Volume per atom of MnSnBi (Fmmm) as a function of biaxial strain in the (010) plane

The question is which biaxial strain in the (010) plane brings the volume per atom of MnSnBi (Fmmm) to 22.571 Å³, within 0.040 Å³. It is answered by PBE calculations carried out with VASP. Runs are available at -2.25, -1.5, -0.75 and 0 % and at no intermediate or further settings.

The first calculation is done at −0.75 % and gives 22.454 Å³. Because stretching a crystal usually gives it more volume, a value that is too low indicates which side to search. The next setting was 0 %, and the result was 22.670 Å³. The results for the neighbouring settings −0.75 % and 0 % enclose 22.571 Å³, but both miss it by more than the tolerance. The search therefore finds no suitable setting. The closest value is 22.670 Å³ for 0 %, and a straight line between the two results gives about −0.34 %.